Using SIESTA with vdW-DF, the workflow calculates the minimum direct gap of 9 crystals of space group C2/m one by one until it finds a value of 0.22 eV, within 0.05 eV. A prior relaxation with PBEsol provided the crystal structures on which these calculations are based. The following table lists the known mean atomic mass of each candidate.

| candidate | mean atomic mass (u) |
|---|---|
| TaNbO5 | 50.55 |
| Pb5Te2Se3 | 152.81 |
| YScN2 | 40.47 |
| ScGaN2 | 35.67 |
| AlInSe3 | 75.74 |
| ScInN2 | 46.95 |
| ScAlN2 | 24.99 |
| MgSiO3 | 20.08 |
| In2CuAuO4 | 69.27 |

Among crystals of space group C2/m, earlier results show that those with a higher mean atomic mass mostly have a smaller minimum direct gap. This guides the choice of the next candidate.

For In2CuAuO4, the first crystal calculated, the minimum direct gap is 0.45 eV. This is too high, so the next candidate should have a higher mean atomic mass. The choice is AlInSe3, whose mean atomic mass is 75.74 u, and it gives 0.19 eV. Since the result lies within the tolerance around the target of 0.22 eV, this crystal is the one sought, and the search is complete.